**Finding a crystal of chosen density among crystals of space group R-3m that contain nitrogen**

Calculations with PET-MAD-S 1.6 in UPET 0.3.1 are run on one candidate at a time to find which of 13 crystals of space group R-3m that contain nitrogen has a density of 9.174 g/cm³, within 0.200 g/cm³. Known values of mean atomic mass for all candidates are as follows.

| candidate | mean atomic mass (u) |
|---|---|
| ScHfN2 | 62.9 |
| B13N2 | 11.2 |
| ZrMoN2 | 53.8 |
| Hf5GeN8 | 76.9 |
| ScTiN2 | 30.2 |
| Li7Ag2N3 | 25.5 |
| Zr3Ge3N8 | 43.1 |
| Pb2BrN | 127.1 |
| Nb3Ru2N5 | 55.1 |
| YAlN2 | 36.0 |
| Zr3Si3N8 | 33.6 |
| ScZrN2 | 41.0 |
| SiGe5N8 | 35.9 |

The choice is guided by earlier results for crystals of space group R-3m that contain nitrogen: where the mean atomic mass is higher, the density is mostly higher too.

Candidate one is Hf5GeN8: 10.126 g/cm³.

As the value is above the target, ScHfN2 is chosen next for its lower mean atomic mass of 62.9 u. It yields 9.081 g/cm³.

Close enough to 9.174 g/cm³, so this crystal is the one looked for.